### Finding the pressure that gives BaHfAl2O6 (R32) a target minimum direct gap

The aim is to find the pressure at which BaHfAl2O6 (R32) has a minimum direct gap of 5.078 eV to within 0.008 eV, using HSE06@PBE in GPAW. All structures were relaxed with PBE before these calculations. The settings open to us are limited to 0, 3, 6 and 12 GPa.

Starting at 0 GPa, we obtain 4.985 eV.

The opening run used the end setting and fell short. Only one side of the range is left to try, so the next run uses 3 GPa, giving 5.032 eV.

Linearly, the target should lie near 5.9 GPa. The closest setting available is 6 GPa, and it gives 5.075 eV.

That is within the tolerance of the target, so the search stops here.